Finding the thickness of a film with (010) faces that gives HfMo (Cmmm) the wanted surface energy

So here's the problem: for HfMo (Cmmm), what thickness of a film with (010) faces gives a surface energy of 1.595 J/m², to within 0.002 J/m²? We'll work it out with PBE calculations in VASP. We can only run the calculation at a fixed set of settings, namely 7.4, 9.8, 12.3 and 14.7 Å.

Starting at 12.3 Å, the result is 1.600 J/m².

That's over the target, and a single run doesn't show the direction. So we try 14.7 Å, and that gives 1.596 J/m². That meets the target of 1.595 J/m² within the tolerance. The search took two runs in total.